Calculations with PBEsol in GPAW are used to search 11 crystals that contain silicon. The target is a minimum direct gap of 3.63 eV, with a tolerance of 0.20 eV. One candidate is calculated at a time. Each candidate's mean nearest-neighbour distance is available from earlier calculations. These values appear in the table that follows.

<table>
<tr><th>candidate</th><th>structure</th><th>mean nearest-neighbour distance (Å)</th></tr>
<tr><td>Si3SnO8</td><td>Immm</td><td>1.809</td></tr>
<tr><td>HfSi4C5</td><td>P3m1</td><td>1.919</td></tr>
<tr><td>TiSi3O8</td><td>P3</td><td>1.643</td></tr>
<tr><td>Si3Ge5Sn2</td><td>Imm2</td><td>2.450</td></tr>
<tr><td>ZnAl2SiN4</td><td>Pm</td><td>1.817</td></tr>
<tr><td>ZrSi5Ge6</td><td>C2</td><td>2.425</td></tr>
<tr><td>SiO2</td><td>I-42d</td><td>1.631</td></tr>
<tr><td>Si2Ge</td><td>Imm2</td><td>2.371</td></tr>
<tr><td>Rb4SiO4</td><td>P-1</td><td>2.135</td></tr>
<tr><td>Zr3Si3N8</td><td>P-6</td><td>1.834</td></tr>
<tr><td>Si3Ge2</td><td>Cm</td><td>2.375</td></tr>
</table>

For crystals that contain silicon, earlier results indicate that the mean nearest-neighbour distance and the minimum direct gap tend to move in opposite directions. This informs which candidate to try.

The search starts with Zr3Si3N8, which gives 2.06 eV.

The value is too low. A smaller mean nearest-neighbour distance is called for, so TiSi3O8 comes next (1.643 Å). The result is 4.42 eV.

The result lies above the target. We therefore turn to a crystal with a larger mean nearest-neighbour distance: Si3SnO8, at 1.809 Å. Its value is 3.55 eV.

The result matches the target of 3.63 eV. This crystal is the one sought.